A target volume per atom of 14.101 Å³ for CdCu2 (P6_3/mmc), within 0.008 Å³, is approached by varying the strain along [11-20] under uniaxial stress, with each run computed using PBEsol in VASP. Calculations were restricted to -2, -1, 0, +1 and +2 %.

The search is started at 0 %, where 14.129 Å³ is obtained. Because stretching a crystal usually gives it more volume and the current value was too high, -1 % was chosen for the next run, giving 14.098 Å³. This result is within the tolerance, so the search was concluded.